Screening crystals that contain indium for a set value of band gap

The task is to find, among 10 crystals that contain indium, one with a band gap of 0.79 eV within 0.03 eV. The band gap is calculated with PBEsol in VASP, candidate by candidate. Known formation energy of the candidates, from earlier calculations:

```
candidate	formation energy (eV/atom)
Sc5AlInN7 (Cm)	-1.603
AlGaIn2Se6 (P-6m2)	-0.458
InCu2Ag (P4/mmm)	0.024
ScIn5N6 (Cm)	-0.313
GaIn3H12 (R-3m)	0.268
Al3In4As4P3 (R3m)	-0.302
Ti6InSn (Pm-3)	-0.260
LaIn2SbO6 (P-3m1)	-1.956
YGa2InN4 (P-42m)	-0.596
InNi2AgSb (P3m1)	-0.146
```

Earlier results show that for crystals that contain indium the formation energy and the band gap mostly move in opposite directions: a higher formation energy, a smaller band gap. The choice follows this rule.

The first calculation, for Ti6InSn, gives 0.00 eV. Below target. The next candidate, LaIn2SbO6, has a lower formation energy of -1.956 eV/atom and gives 0.79 eV. This crystal fits the target within tolerance, so the search stops here.